To find a crystal with a band gap of 1.7 eV (within 0.2 eV) among 12 crystals that contain sodium, I ran LDA (VWN) calculations in FLEUR MaX-R8.1, one candidate after another. For the geometries, I used structures that had been relaxed with r2SCAN beforehand.

For guidance, the table below gives the known mean atomic mass of each candidate.

```
candidate,structure,mean atomic mass (u)
NaBiO3,R-3c,56
NaNbO3,R3m,33
NaScF4,R-3m,24
Na2LaYO4,C2/m,42
Rb2NaInF6,Fm-3m,42
NaAgCl2,P3m1,50
NaHgBr3,cubic perovskite,93
NaSbF6,R-3,32
NaAgBr2,P3m1,73
NaBiF6,R-3,43
NaTaO2,P6_3/mmc,59
K2NaRhF6,Fm-3m,32
```

Earlier results for crystals that contain sodium show that those with a higher mean atomic mass mostly have a smaller band gap, and I used that to guide the choice. For NaSbF6, the first candidate, the band gap came out as 5.2 eV. With the result too high, I turned to NaAgBr2, which has a higher mean atomic mass (73 u), and obtained 1.4 eV. Being below the target, this pointed towards a lower mean atomic mass, so I took NaTaO2 next, with a mean atomic mass of 59 u, and got 1.4 eV. With the result too low, I turned to NaBiO3, which has a lower mean atomic mass (56 u), and obtained 0.5 eV. The result for NaBiO3 moved away from the target, against the rule of thumb, so the mean atomic mass is clearly not all that counts. Being below the target, this pointed towards a lower mean atomic mass, so I took NaBiF6 next, with a mean atomic mass of 43 u, and got 3.0 eV. Drawing a straight line through the two latest results gives about 50 u for the mean atomic mass. NaAgCl2, at 50 u, is the nearest of the remaining crystals, and its result was 1.7 eV. So this is the crystal in question, and the search ended after six runs.